This entry identifies which of 10 crystals of three elements has an elastic constant C44 of 86 GPa, within 6 GPa. It calculates the elastic constant C44 for one candidate at a time with r2SCAN in the unnamed plane-wave code. The following table gives the mean nearest-neighbour distance of each candidate from earlier calculations.

| candidate | structure | mean nearest-neighbour distance (Å) |
|---|---|---|
| NbAl5Ni2 | I4/mmm | 2.4918 |
| InFeCo2 | Heusler | 2.5721 |
| Sc3NbN4 | Pm-3m | 2.2262 |
| Zr3HfN4 | P-6m2 | 2.2822 |
| InCuSe2 | P-4m2 | 2.4735 |
| DyPtBi | half-Heusler | 2.9080 |
| ZrHfC2 | P4/mmm | 2.3380 |
| Na4LiBr5 | I4/mmm | 2.8719 |
| SrNbO3 | cubic perovskite | 2.1862 |
| Al2CoAu | Heusler | 2.6052 |

For crystals of three elements, earlier results link a larger mean nearest-neighbour distance to a lower elastic constant C44 in most cases. The choice of the next candidate follows this trend. A calculation for Na4LiBr5, the first candidate, gives an elastic constant C44 of 12 GPa. The result falls short of the target. The search moves to a smaller mean nearest-neighbour distance and takes NbAl5Ni2 (2.4918 Å), which gives 114 GPa. A straight line through the last two results puts the target at a mean nearest-neighbour distance of about 2.5961 Å. Among the remaining candidates, Al2CoAu comes nearest (2.6052 Å) and gives 83 GPa. This matches the target of 86 GPa, and the search ends after three runs.